The task is to find, among 12 point defects in crystals that contain germanium, a crystal whose maximum gap near the Fermi level is 1.033 eV within 0.100 eV. The calculations use PBE in the unnamed plane-wave code. They are done one candidate at a time.

The distance to the site's neighbours of every candidate is known from earlier calculations. Here they are.

```
candidate     crystal structure                      defect  mean distance to neighbours (Å)
ZrSi2Ge2SnN8                 Pm  Sb-doped, cell of 42 atoms                           2.0962
GeS                           –             6.25% Sb, sheet                           2.8256
Li2GeO3                  Cmc2_1  Al-doped, cell of 36 atoms                           1.7765
GeC                    wurtzite  Al-doped, cell of 48 atoms                           2.0149
MgZnSiGeO6                   R3  Cd-doped, cell of 40 atoms                           2.2647
Ge2SiN4                      Pm                    16.7% Sb                           2.0849
Zn2SiGeAs4                  I-4  In-doped, cell of 32 atoms                           2.6200
ZnCdGeSnO6                   R3  Al-doped, cell of 40 atoms                           1.9516
SiGe3O8                    P2/m  In-doped, cell of 48 atoms                           2.1039
Si3Ge2                     C2/m  Sb-doped, cell of 40 atoms                           2.6359
GeSb2Te4                    R3m   I-doped, cell of 28 atoms                           3.2281
Ge2SeS                        –             12.5% Sb, sheet                           2.8439
```

Earlier results for point defects in crystals that contain germanium show a trend. Those with a larger distance to the site's neighbours mostly have a smaller maximum gap near the Fermi level. We use this to guide the choice.

First candidate: Al-doped Li2GeO3, with a maximum gap near the Fermi level of 3.470 eV. Too high. The next choice is GeS with 6.25% Sb, whose distance to the site's neighbours is larger, at 2.8256 Å. Its result is 1.040 eV. This is the crystal we were looking for. Its result matches the target, 1.033 eV.